Among 9 crystals that contain oxygen, we search for one whose Young's modulus is 44.58 GPa within 10.00 GPa. The candidates are calculated one by one with PBEsol, using VASP. The table below gives the volume per atom for each candidate, taken from earlier calculations.

```
candidate          volume per atom (Å³)
HfSiGeSnO8 (Cmm2)                 10.44
AgAu3O2 (R-3m)                    17.21
TaNbV2O10 (P4)                    13.19
YAuO2 (R-3m)                      16.17
NbBiO4 (I4_1/amd)                 15.54
Na2MoSnO6 (R-3)                   11.71
CO2 (I-42d)                        7.64
SiCO4 (C222_1)                    10.20
TaSbO4 (Cmmm)                     13.41
```

In crystals that contain oxygen, as earlier results show, the Young's modulus mostly decreases as the volume per atom becomes larger. This served as our guide in the search.

First we calculate HfSiGeSnO8 and obtain 309.02 GPa.

The result is above the target. We therefore pick AgAu3O2, whose volume per atom is larger at 17.21 Å³, and obtain 29.21 GPa.

The next candidate is chosen with a straight line through the last two results, which meets the target at a volume per atom of about 16.84 Å³. This is closest to YAuO2 (16.17 Å³), which gives 79.38 GPa.

After three runs, the search ends without a match. The results so far and the rule that guided the search both point to a wanted crystal with a volume per atom between 16.17 Å³ and 17.21 Å³, but none of the candidates not yet tried falls in that range. The closest result was that of AgAu3O2, at 29.21 GPa.